Among 10 crystals that contain indium, we look for a Young's modulus of 51.99 GPa with a tolerance of 3.00 GPa. The Young's modulus of each candidate is calculated with PET-OMAD-S in UPET, one at a time.

Each candidate's volume per atom is known from earlier calculations. The values are:

```
candidate,structure,volume per atom (Å³)
In4AsP3,I-42m,26.08
YAlIn2N4,Pm,14.57
ScAl2InN4,P2/m,10.05
K2NaInF6,Fm-3m,15.89
AlIn6BP6N2,Imm2,20.14
InCu3,Cu3Au type,13.64
InPd2Bi,Pmn2_1,19.42
Al2In2SbP3,Cmm2,24.76
AlIn5Sb4AsN,Pm,28.66
Al3InAs4,Pm,24.11
```

Among crystals that contain indium, a larger volume per atom mostly goes with a lower Young's modulus, as earlier results show. We use this to choose among the candidates. First, In4AsP3 is calculated. The result is a Young's modulus of 77.78 GPa. This is too high, so the next candidate should have a larger volume per atom. We take AlIn5Sb4AsN, whose volume per atom is 28.66 Å³. It gives 53.79 GPa. AlIn5Sb4AsN meets the target with 53.79 GPa. The search took two runs.